Finding the biaxial strain in the plane normal to [111] that gives InAs (zinc blende) its target volume per atom

This part of the work searches over biaxial strain in the plane normal to [111] for InAs (zinc blende) until its volume per atom matches 29.38 Å³ to within 0.05 Å³, using r2SCAN calculations in the unnamed code. Only 0, +0.42, +0.83, +1.25, +1.67, +2.08 and +2.5 % are open to us as settings for the runs.

Starting from +0.83 %, we get 28.84 Å³. So far the result is too low. Since stretching a crystal usually gives it more volume, we moved to +1.67 % next, and that gave 29.18 Å³. The linear estimate from the two most recent runs is about +2.16 %, so we went to the nearest available setting, +2.08 %. That gives 29.35 Å³. This is close enough to the target of 29.38 Å³, and we stop after three runs.